Calculations with PBE in GPAW were run to find the thickness of a film with (110) faces that brought the electron affinity of KCl (rock salt) to 1.570 eV within 0.007 eV. Runs were possible only at 6.8, 11.3, 15.8 and 20.3 Å.

Run one was done at 20.3 Å and gave 1.429 eV. The search started from an end setting, where the value was found to be too low. This left settings on one side only. 15.8 Å followed and yielded 1.444 eV.

The step had not gone far enough. Going on to 11.3 Å gave 1.476 eV. The change was in the right direction but too small. A run further on, at 6.8 Å, gave 1.571 eV. The tolerance was met, and the search ended here.